### Adjusting share of Cd replaced by Mg to reach a target band gap in CdO (zinc blende)

The question is: what share of Cd replaced by Mg brings the band gap of CdO (zinc blende) to 1.910 eV, to within 0.200 eV? The calculations use PBEsol in GPAW. For this question, the set of allowed settings is fixed: 0, 25, 50, 75 and 100 %.

The first setting tried is 0 %, which gives 0.000 eV. The result of the first run, made at the edge of the range of settings, was below the target. This leaves settings on one side only. Of these, 25 % is run next, with the result 0.397 eV. The direction was right, but the step was too small. A run at 75 %, further in the same direction, gives 2.028 eV. No further runs are needed, because this value is within the tolerance. In total, the search took three runs. If we interpolate between the runs, the setting for exactly 1.910 eV is about 71.4 %.